I went looking among 12 crystals of three elements for one with an elastic constant C12 of 16.84 GPa (tolerance 4.00 GPa), running MACE with MACE-MPA-0 on one candidate after another. From earlier calculations, the volume per atom of each candidate is already known:

| candidate | structure | volume per atom (Å³) |
|---|---|---|
| ZrTiGe | P-62m | 18.0 |
| Co3Ni4Sn4 | P3m1 | 14.6 |
| K2Si2O5 | I4_1/a | 16.8 |
| Ni2SiGe | P4/mmm | 12.8 |
| SnPb3O | Pm-3m | 26.1 |
| Al2GaCo2 | P3m1 | 13.7 |
| Ti3AlSi | Pm-3m | 19.0 |
| CrFeAs | P4/nmm | 13.1 |
| Nb6InSn | Pm-3 | 19.0 |
| ZnPb6Se7 | R-3m | 28.4 |
| Y2ScN3 | P-3m1 | 13.7 |
| LaBiO3 | P-3m1 | 16.2 |

I chose with one rule in mind: for crystals of three elements, earlier results show the volume per atom and the elastic constant C12 mostly move in opposite directions, so a larger volume per atom points to a lower elastic constant C12.

The first crystal I calculated was Y2ScN3, which gave 85.94 GPa. The result exceeded the target, and a candidate with a larger volume per atom was chosen, Ti3AlSi at 19.0 Å³. This gave 16.18 GPa. So this one fits, and I did not need to look further.